The density of Zr4HfN5 (I4/mmm) is to reach 8.226 g/cm³ within 0.010 g/cm³. The biaxial strain in the (110) plane needed is found by calculations with r2SCAN in VASP. Calculations can be run at 0, +0.75, +1.5 and +2.25 % and at no other settings.

Starting at 0 %, the result is 8.524 g/cm³. The result is too high, and stretching a crystal usually lowers its density. The search therefore continues with +0.75 %, giving 8.423 g/cm³. A straight line through the last two runs reaches the target at about +2.21 %. The nearest available setting, +2.25 %, gives 8.227 g/cm³. The search is complete after three runs, as this result lies within tolerance.